The question addressed is which of 8 films that contain arsenic has an ionisation energy of 5.50 eV, within 0.04 eV. The ionisation energy is calculated one candidate at a time with r2SCAN+D3(BJ)-ATM in the unnamed code.

Earlier calculations provide the mean nearest-neighbour distance of every candidate, as shown below.

```
candidate        crystal structure    film  mean nearest-neighbour distance (Å)
AlInSbAs(11-20)               P3m1  19.7 Å                               2.5421
Ga2InAs3(100)                 Imm2   4.1 Å                               2.4280
BaCd2As2(10-11)              P-3m1  13.9 Å                               2.7988
Ag3AsS4(100)                Pmn2_1   3.9 Å                               2.2517
AlGaIn4As6(010)                 Cm  18.9 Å                               2.5137
Nb2AsP(010)                     Pc   9.6 Å                               2.5043
AlGa2As3(100)                 Imm2   4.0 Å                               2.3844
AlGa3As2P2(010)                 Cm   7.9 Å                               2.3545
```

The selection is guided by a trend seen in earlier results for films that contain arsenic: where the mean nearest-neighbour distance is larger, the ionisation energy is mostly lower.

1. A first calculation was made for Ag3AsS4(100), giving 5.63 eV.
2. The last result lies above the target, which points to a crystal with a larger mean nearest-neighbour distance. AlGa3As2P2(010), at 2.3545 Å, produces 5.50 eV.

This crystal is therefore taken to be the one sought, and the search is concluded after two runs.